Reaching a chosen density in SrSnO3 (cubic perovskite) by adjusting the strain along [001] under uniaxial stress

We determine the strain along [001] under uniaxial stress at which the density of SrSnO3 (cubic perovskite) reaches 6.109 g/cm³ within 0.007 g/cm³, using rev-vdW-DF2 calculations in CP2K. We considered exclusively the values -2, -1, 0, +1 and +2 %.

We start at +1 % and obtain 5.997 g/cm³. The value so far is too low. Since stretching a crystal usually lowers its density, the next run uses -1 % and gives 6.069 g/cm³. From a straight line through the two latest results, the target lies near -2.1 %. We use -2 %, the closest setting, and obtain 6.104 g/cm³. This value is within the tolerance, and the search stops here after three runs.